### Using the share of Ta replaced by V to reach a target lattice parameter a for TaS2 (single layer)

Here we want to know what share of Ta replaced by V brings the lattice parameter a of TaS2 (single layer) to 3.115 Å, within a tolerance of 0.009 Å. Each step is a calculation with PBEsol using VASP 6.6.1. You cannot pick any value you like here. Runs are possible at 0, 33.3, 66.7 and 100 %, and at no other settings.

At 33.3 %, the first run comes out at 3.247 Å. That is too high. With only one run, we do not yet know which way to go, so a second run is made at 0 %. It gives 3.296 Å.

That moved away from the target. We therefore switch to the other side and try 100 %, which gives 3.121 Å. Here the result matches the target of 3.115 Å within the tolerance, and the search ends.

To keep track of what we did, the next table gathers each run in the order it was made.

```
share replaced (%),a (Å)
33.3,3.247
0,3.296
100,3.121
```